**Tuning the band gap of K2SiF6 (Fm-3m) by biaxial strain in the (001) plane**

We search for the biaxial strain in the (001) plane that brings the band gap of K2SiF6 (Fm-3m) to 9.421 eV ± 0.010 eV, using B3LYP in the unnamed plane-wave code. Before these calculations, the structures were relaxed with PBE. No settings other than 0, +1, +2 and +3 % can be run.

A first calculation at 0 % returns 9.575 eV. Too high a value from the first run, made at the outermost setting, leaves one side to search. Running +2 % next yields 9.425 eV. With the result this close to 9.421 eV, within the tolerance, no further runs are needed. The search took two runs.